The search asks which of 14 crystals of space group P31m has a maximum zone-centre phonon frequency without LO shift of 293 cm⁻¹, within 20 cm⁻¹. The maximum zone-centre phonon frequency without LO shift is calculated with PET-OMat-S in UPET, one candidate at a time.

Earlier calculations give the volume per atom of each candidate, and these values are listed in the following table.

| candidate | volume per atom (Å³) |
|---|---|
| Al6AsN5 | 12.2 |
| Si5PbC6 | 11.6 |
| Sc3Al2InN6 | 13.3 |
| Si5C | 16.5 |
| Y3Al2InN6 | 15.2 |
| Si5Ge | 20.9 |
| MgCd3Cu2O6 | 14.4 |
| ZnCd5SeS5 | 25.7 |
| Al5GaN6 | 10.8 |
| In6AsN5 | 17.8 |
| TaSi5C6 | 11.1 |
| Ga6AsN5 | 13.3 |
| Ga3InSb2N6 | 14.9 |
| Zn3Cd3TeSe3S2 | 26.4 |

The choice of candidates followed a trend seen in earlier results for crystals of space group P31m, where a larger volume per atom mostly comes with a lower maximum zone-centre phonon frequency without LO shift.

For Ga6AsN5, the first crystal tried, the result is 614 cm⁻¹. The result is too high. A crystal with a larger volume per atom is chosen next, namely Si5Ge, with 20.9 Å³, and the calculation gives 492 cm⁻¹. Being above the target, this calls for a larger volume per atom. The next candidate is therefore Zn3Cd3TeSe3S2, whose volume per atom of 26.4 Å³ leads to 279 cm⁻¹. This crystal is the one that was looked for, and the search stopped here.